Matching a wanted c-axis lattice thermal conductivity at 300 K within crystals of space group P3m1: a computational search

Among 11 crystals of space group P3m1, we look for a c-axis lattice thermal conductivity at 300 K of 1.82 W/(m K), allowing 0.40 W/(m K). Candidates are calculated one after another with PET-OMAD-S in UPET. The table below lists the transverse speed of sound for every candidate, taken from earlier calculations.

| candidate | transverse speed of sound (km/s) |
|---|---|
| MgCd2Te3 | 1.51 |
| CdHgS2 | 1.54 |
| Cd6Te3Se2S | 1.58 |
| Cd2HgSe3 | 1.48 |
| Ga3SbP2 | 2.72 |
| HgZnTe2 | 1.51 |
| Zn2Cd2TeS3 | 1.91 |
| YScInN3 | 3.92 |
| Zn3CdSeS3 | 2.38 |
| Ga2In4As3P3 | 2.41 |
| GaAlAs2 | 2.82 |

In earlier results for crystals of space group P3m1, candidates with a higher transverse speed of sound were mostly those with a higher c-axis lattice thermal conductivity at 300 K. This informs which one we try next. Our first calculation, for Ga2In4As3P3, yields 10.60 W/(m K). To bring the value down, the search moves to a lower transverse speed of sound and takes Cd2HgSe3 (1.48 km/s), which gives 1.15 W/(m K). Drawing a straight line through the latest two results gives a transverse speed of sound of about 1.55 km/s. We calculate CdHgS2 (1.54 km/s) and obtain 1.85 W/(m K). That matches the target of 1.82 W/(m K), so this is the crystal sought.